At which biaxial strain in the (001) plane does the minimum direct gap of Ag2PbO2 (C2/c) reach 1.775 eV, within 0.008 eV? Calculations with PBE in Quantum ESPRESSO 7.5 answer this. Runs could be performed at -1.5, 0, +1.5 and +3 % and at no other settings.

To begin with, a run at 0 % gives 1.659 eV. A second run at +1.5 % is needed, because the value is too low and one run does not reveal which way to move. It gives 1.714 eV.

A straight line through the last two runs reaches the target at about +3.2 %. The nearest available setting is +3 %, which gives 1.772 eV. The result falls within the tolerance, which concluded the search.

The runs described above are collected in the table below, in the order in which they were carried out.

| strain (%) | minimum direct gap (eV) |
|---|---|
| 0 | 1.659 |
| 1.5 | 1.714 |
| 3 | 1.772 |